Target: an ionisation energy of 4.187 eV (tolerance 0.060 eV) among 10 films that contain magnesium. I run WC in SIESTA 5.4.2 on one candidate after another. Before these calculations I had relaxed all crystal structures with PBE. From earlier calculations I already have the band gap of each candidate:

\begin{tabular}{lrrr}
\hline
candidate & crystal structure & film & band gap (eV) \\
\hline
MgZnCdTe3(11-20) & P3m1 & 4.5 Å & 2.561 \\
CaMgGe(110) & half-Heusler & 14.4 Å & 0.747 \\
Mg3ZnO4(11-20) & P3m1 & 8.2 Å & 2.353 \\
Mg3HgSeS3(11-20) & P3m1 & 6.2 Å & 2.309 \\
Mg2ZnCdO4(010) & Cm & 6.7 Å & 1.812 \\
MgCd2Te2Se(11-20) & P3m1 & 6.8 Å & 1.892 \\
MgZnO2(11-20) & P3m1 & 9.9 Å & 2.091 \\
MgCd4TeS4(100) & I-4m2 & 6.4 Å & 1.248 \\
Mg2SiSnN4(100) & I-4 & 4.7 Å & 0.725 \\
MgZn2HgO4(11-20) & P3m1 & 5.0 Å & 1.264 \\
\hline
\end{tabular}

Earlier results for films that contain magnesium show that those with a larger band gap mostly have a higher ionisation energy. I use this to choose the next candidate. I start with CaMgGe(110): 3.213 eV. Since the value is too low, I pick MgZn2HgO4(11-20), whose band gap is larger at 1.264 eV. Result: 5.179 eV. Too high. I switch to a smaller band gap, choosing MgCd4TeS4(100) at 1.248 eV: 5.055 eV. No match found. I made three runs in total. The data so far and the search rule suggest the crystal should have a band gap from 0.747 eV to 1.248 eV, but every candidate left untried falls outside that range. The closest was MgCd4TeS4(100) (5.055 eV).